Among 10 crystals of space group R3m, the task is to find one with a shear modulus of 21 GPa, within 4 GPa. The shear modulus is calculated with PET-OMAD-S in UPET 0.3.1, one candidate at a time. For each candidate, the volume per atom has been calculated before. These values are collected in the table below.

| candidate | volume per atom (Å³) |
|---|---|
| AgPtIr3 | 14.7 |
| AlGa3InP5 | 21.2 |
| ZnHgSe2 | 25.4 |
| ScNbCS | 13.9 |
| Zn4CdS5 | 20.3 |
| CuRh2N2Cl2 | 13.7 |
| ZrTi2Ta2Si5 | 16.7 |
| CsGeCl3 | 29.8 |
| ZnCd3HgTe5 | 33.0 |
| HfSiGe4N8 | 10.3 |

The selection is guided by a trend seen in earlier results for crystals of space group R3m: a larger volume per atom mostly comes with a lower shear modulus. We start with Zn4CdS5, which gives 29 GPa. Since the value is too high, the next choice is AlGa3InP5, with a larger volume per atom of 21.2 Å³. The result is 40 GPa. The result for AlGa3InP5 moved away from the target, against the rule of thumb, so the volume per atom does not settle the matter on its own. The search continues. Since the value is too high, the next choice is ZnHgSe2, with a larger volume per atom of 25.4 Å³. The result is 20 GPa. The result lies within the tolerance, which makes this the crystal the search set out to find.